Controlling the lattice parameter c of CdSnSeS (P4/mmm) by pressure

The question is at which pressure the lattice parameter c of CdSnSeS (P4/mmm) reaches 5.70 Å, within 0.01 Å. Calculations with SevenNet-0 in SevenNet 0.13.0 answer it. Calculations are available only at 0, 1, 2, 3 and 4 GPa, so the answer must be chosen from these settings.

A first calculation at 0 GPa yields 5.73 Å. Because pressure usually shortens the lattice parameters, a value that is too high calls for a move to 2 GPa. That setting gives 5.67 Å. A linear estimate places the target at about 1.0 GPa. At 1 GPa, the nearest available setting, the result is 5.70 Å. This meets the target of 5.70 Å within the tolerance, and no further runs are needed.